I want the lattice parameter c of Ti5Se4 (I4/m) to come to 3.3942 Å, within 0.0040 Å, and I search for the pressure that achieves this with PET-OMat-S calculations in UPET. Runs are available at 0, 2.5, 5 and 7.5 GPa and at no other setting.

At 0 GPa, the first result is 3.4775 Å. The value so far is too high. Since pressure usually shortens the lattice parameters, I know which side to search on, and I try 2.5 GPa next. It gives 3.4461 Å. A straight line through the last two runs reaches the target at about 6.6 GPa. The nearest setting available is 7.5 GPa, and it gives 3.3914 Å. This is within the tolerance of the target, so I stop here after three runs.